Band gap of Ta3NbO10 (P1) as a function of strain along [100] under uniaxial stress

Using SCAN in VASP, I searched for the strain along [100] under uniaxial stress at which Ta3NbO10 (P1) has a band gap of 3.295 eV, within 0.007 eV. The structures used here were relaxed beforehand with r2SCAN. Only the settings -3, -1.5, 0, +1.5 and +3 % are open to calculation here.

At 0 %, the first run gives 3.344 eV.

Since the result is too high and one run cannot show the direction, I ran a second calculation at −1.5 %. The result is 3.299 eV.

That result lies close enough to the target of 3.295 eV, and the search stops after two runs.